The task is to find the pressure that puts the shortest interatomic distance of La2O3 (P-3m1) at 2.337 Å, with a tolerance of 0.004 Å. We calculate with r2SCAN, using the unnamed plane-wave code. The available settings are -2, -1, 0, 0.9, 2.1, 4.5, 9, 15, 22.5 and 30 GPa. There are no runs at any other setting.

We start at 0 GPa. That gives 2.366 Å. The value so far is too high. Since pressure usually brings the atoms closer together, the next setting to try is 4.5 GPa, on the side that this points to. It gives 2.350 Å. On a straight line through the last two results, the target sits at about 8.16 GPa. At 9 GPa, the nearest setting, we get 2.336 Å. Inside the tolerance. The search finishes after three runs.